This search looks for the biaxial strain in the (110) plane that gives SiO2 (I-42d) a volume per atom of 16.495 Å³, with a tolerance of 0.060 Å³. All runs use PBEsol in the unnamed code. Runs are available only at 0, +1.5, +3 and +4.5 %.

At 0 %, the first result is 15.186 Å³. It is known that stretching a crystal usually gives it more volume. The value so far being too low, +3 % was chosen next and gave 16.048 Å³. By a straight line through the two latest values, the target lies at about +4.6 %. At +4.5 %, the nearest setting, the result is 16.485 Å³. The target of 16.495 Å³ is met within the tolerance, and the search is complete.